Here the question is at which share of In replaced by Ga the band gap of InP (zinc blende) comes to 0.762 eV (within 0.050 eV). Calculations with LDA in CP2K provide the answer. Structural relaxation was carried out separately, with PBEsol, ahead of these calculations. Runs are available at 0, 25, 50, 75 and 100 % and at no other settings.

Beginning at 75 %, we find 1.020 eV. The value lies above the target. With only one point we cannot tell the direction, so we tried 100 % next and obtained 1.464 eV. The linear estimate based on the last two runs is about 60 %. Running at 50 %, the nearest setting on offer, gives 0.728 eV. This is within the tolerance of the target value, so the search ends here after three runs.